### Worked exercise: screening crystals of space group I4/m for a given density

The target was a density of 4.296 g/cm³, with a tolerance of 0.100 g/cm³, and the candidates were 9 crystals of space group I4/m. Each run used PBEsol in VASP and covered a single candidate.

The known mean atomic mass of each candidate is given below.

| candidate | mean atomic mass (u) |
|---|---|
| Ba2CaWSe6 | 97.2 |
| Ca2ZnMoO6 | 33.7 |
| Al4Rh | 42.2 |
| Ba2CaWS6 | 69.1 |
| TiO2 | 26.6 |
| CrNi4 | 57.4 |
| Ba2CaWO6 | 59.5 |
| B2Te5 | 94.2 |
| Sc4AlN5 | 27.7 |

Among crystals of space group I4/m, earlier results showed that the density was mostly higher where the mean atomic mass was higher. The search followed this trend.

We began with CrNi4 and obtained 9.153 g/cm³.

The last value exceeded the target, so Sc4AlN5, with its lower mean atomic mass of 27.7 u, was calculated next, giving 4.301 g/cm³.

The result was within the tolerance of the target, which identified this crystal as the one sought.